Using HSE06 in VASP, we calculate the band gap of 11 crystals that contain sulfur one by one until we find a band gap of 0.41 eV within 0.08 eV. The crystal structures had been relaxed with PBE before these calculations. Below is the mean atomic mass of each candidate, known before the search starts.

\begin{tabular}{lrr}
\hline
candidate & structure & mean atomic mass (u) \\
\hline
Zn3Cd3Te2Se2S2 & Pc & 84.22 \\
Ge6Sn3Te3SeS5 & P31m & 78.55 \\
NdHS & P4/nmm & 59.10 \\
CrAuS2 & R-3m & 78.27 \\
Ga2TeS & R-3m & 74.78 \\
ZrHfTi2S8 & P1 & 51.83 \\
Be4SeS3 & P-43m & 26.40 \\
HfS & WC type & 105.28 \\
NaBiS2 & R-3m & 74.02 \\
SnPb3S4 & Cmmm & 108.57 \\
RbKMg4As2S2 & C222 & 43.58 \\
\hline
\end{tabular}

What we know from crystals that contain sulfur is that a higher mean atomic mass tends to come with a smaller band gap. The choice of candidates follows from this.

The first calculation, for CrAuS2, gives 1.70 eV. That is too high, so the next candidate has a higher mean atomic mass: SnPb3S4, with 108.57 u. It gives 0.44 eV. The answer is SnPb3S4: its result, 0.44 eV, meets the target. In total, two runs were needed.